Here the task is to find the strain along [010] under uniaxial stress that brings the transverse strain of CaCoSi2O6 (C2/c) to -0.179 %, with a tolerance of 0.040 %. The runs are done with rigid-ion Morse in LAMMPS. For this question I work with the settings -2, -1, +1 and +2 % only, because those are the ones at which a run can be done.

At +2 % I obtain -0.383 %. The current result is too low. I use the fact that a crystal that is stretched in one direction usually shrinks across it, so +1 % is the natural next step. It gives -0.195 %. This is near enough to -0.179 %, and the search is finished.